## Target ionisation energy among films with (110) faces that contain oxygen

PBEsol calculations in GPAW, one candidate at a time, seek an ionisation energy of 7.494 eV (within 0.100 eV) among 10 films with (110) faces that contain oxygen.

The table lists the mean nearest-neighbour distance of each candidate, as obtained in earlier calculations.

```
candidate	crystal structure	film	mean nearest-neighbour distance (Å)
TiO2(110)	rutile	13.0 Å	1.87
ZnO(110)	zinc blende	9.7 Å	1.92
Mg2ZnSnO4(110)	–	8 Å, Sn at the surface	2.10
YAsO4(110)	I4_1/amd	10.0 Å	1.80
CoSbO4(110)	Imma	8.4 Å	1.89
NaNO2(110)	Imm2	5.9 Å	1.54
TaAlO4(110)	I4_1md	6.9 Å	1.87
ZrHfO4(110)	I4_1/a	5.4 Å	2.05
GeSnO4(110)	I4_1md	4.6 Å	1.88
Zn2CdO3(110)	Cmc2_1	10.1 Å	1.96
```

Among films with (110) faces that contain oxygen, those with a larger mean nearest-neighbour distance have mostly had a lower ionisation energy in earlier results, and the choice of candidates follows this.

1. The search starts with ZrHfO4(110), whose ionisation energy comes out as 5.300 eV.
2. Too low, hence a smaller mean nearest-neighbour distance. YAsO4(110), at 1.80 Å, gives 7.648 eV.
3. Too high. Next is TiO2(110), whose mean nearest-neighbour distance is larger at 1.87 Å, giving 7.429 eV.

This crystal meets the target 7.494 eV within the tolerance and ends the search after three runs.